Goal: a band gap of 1.246 eV (within 0.009 eV) for CsPbBrCl2 (P4/mmm), reached by changing the biaxial strain in the (100) plane. Calculations were done with PBEsol in GPAW. Calculations could be set up at -3, -2, -1 and 0 % and at no other settings.

The search began at 0 %. The result was 1.426 eV. After the first run at the end of the range gave too high a value, the only settings left were on one side of it. We ran −2 % next. The result was 1.313 eV. The last two runs, joined by a straight line, pointed to about −3.2 %. The next run was at −3 %, the nearest available setting, and gave 1.243 eV. This was close enough to 1.246 eV, which ended the search after three runs.